For ScInAsCl (R3m), the question was at which pressure its lattice parameter c would equal 24.15 Å, within 0.03 Å. It was answered with rev-vdW-DF2 calculations run in VASP. Runs were possible only at 0, 2, 4 and 8 GPa.

The first run, at 0 GPa, gave 24.62 Å. The last value was too high. The next setting, 4 GPa, was taken from the side indicated by the fact that pressure usually shortens the lattice parameters, and the run gave 24.13 Å. Since this lay within the tolerance, the search was complete. Interpolating between the runs put exactly 24.15 Å at about 3.84 GPa.